We search for the biaxial strain in the (001) plane that brings the in-plane stress of ZrNbO4 (P-4m2) to 6.31 GPa, with a tolerance of 1.00 GPa. Each run uses PBEsol in Quantum ESPRESSO. The choice of settings is limited to -2.4, -1.2, +1.2 and +2.4 %.

The search begins at -1.2 %, with a result of -7.39 GPa.

The value so far is too low. Since more stretching needs more tensile stress, the next run uses +1.2 %. It gives 6.90 GPa.

This meets the target of 6.31 GPa within the tolerance, and the search stops.